At which pressure does the minimum direct gap of AgBiO2 (P4mm) reach 0.578 eV, within 0.008 eV? Calculations with PBE+D3(BJ) in GPAW answer this. The calculations can be done at 0, 1.5, 3 and 4.5 GPa only.

First, a run at 0 GPa. It gives 0.689 eV. The search started from an extreme setting. That run gave a value that was too high. All remaining settings therefore lie on one side. The next choice was 3 GPa, which gave 0.596 eV.

The step helped but was too small. Going on to 4.5 GPa gives 0.557 eV. No setting meets the target of 0.578 eV. It falls between the results for 3 GPa and 4.5 GPa, which are neighbours. Both miss the tolerance. 3 GPa comes closest, at 0.596 eV. Linear interpolation places the target near 3.7 GPa.